This search looks for the biaxial strain in the (010) plane at which the volume per atom of TiVSi2 (Pmm2) equals 14.19 Å³ within 0.03 Å³. Each run is a PBE calculation in VASP. In this workflow I am limited to the settings -1.2, 0, +1.2 and +2.4 %.

I start at 0 %, which gives 13.83 Å³.

The value so far is too low. Since stretching a crystal usually gives it more volume, I moved to +2.4 %, which gave 14.17 Å³.

This result is close enough to the target of 14.19 Å³, and I end the search after two runs.